The question here is which of the 10 crystals that contain boron comes to a mean nearest-neighbour distance of 2.16 Å, to within 0.01 Å. Calculations are done one candidate at a time, with PBEsol in VASP 6.6.1.

Each candidate's mean atomic mass, known in advance, is as follows.

```
candidate  structure  mean atomic mass (u)
ScInB2O6         R32                    28
TaNb3B4        Pm-3m                    63
Na4BN2Cl      P4/mmm                    21
FeCoPd2B2       Fmm2                    58
Fe2B          I4/mcm                    41
LuNi2SiB2     I4/mmm                    57
MgTi3B8       P6/mmm                    21
AlB3As4        P-43m                    45
LaScB2Te6        R-3                    97
RuOsB4          Pmm2                    56
```

For crystals that contain boron, earlier results link a higher mean atomic mass to a larger mean nearest-neighbour distance in most cases, so candidates were chosen with this in mind. Starting with TaNb3B4, the calculated mean nearest-neighbour distance is 2.29 Å. As the result exceeds the target, the next candidate has a lower mean atomic mass. AlB3As4 (45 u) yields 2.16 Å. The search ends with this crystal, whose result is within the tolerance.